The aim is to find, among 11 crystals of space group C2/m, one whose effective hole mass equals 1.64 mₑ within 0.09 mₑ. Candidates are calculated one at a time with LDA, using CP2K. Prior to these calculations, the structures were relaxed with PBE.

Values of minimum direct gap for all candidates, known from earlier calculations, are collected in the table below.

| candidate | minimum direct gap (eV) |
|---|---|
| Na2AgBi3S6 | 1.20 |
| Sc4AlGaN6 | 0.87 |
| BiSbTe2S | 0.34 |
| TiSi3O8 | 1.55 |
| Sc7InN8 | 0.35 |
| Sc5InN6 | 0.89 |
| Sc2Si2O7 | 4.36 |
| V2Zn2O7 | 2.41 |
| Ti3Bi4O12 | 2.19 |
| Zn2As2O7 | 2.00 |
| MgSiO3 | 4.61 |

For crystals of space group C2/m, earlier results indicate that the effective hole mass is mostly larger where the minimum direct gap is larger. This trend guides the search.

1. The first candidate is BiSbTe2S, with a calculated effective hole mass of 0.39 mₑ.
2. This is below the target, so a crystal with a larger minimum direct gap is next: Ti3Bi4O12, with 2.19 eV. It gives 1.65 mₑ.

This matches the target of 1.64 mₑ, so the search ends with this crystal.